The question was at which share of O replaced by N the lattice parameter b of InCu7O4 (C2/m) comes to 5.75 Å, within 0.01 Å. We answered it with PBEsol calculations in VASP. Runs can be performed at 0, 8.33, 12.5 and 25 %, and at no other setting.

The initial run at 25 % resulted in 5.66 Å. At the end of the range, the first run fell short of the target. This leaves only settings on one side as candidates. We therefore turn to 12.5 %. It gives 5.75 Å. This meets the tolerance. In total, the search required two runs.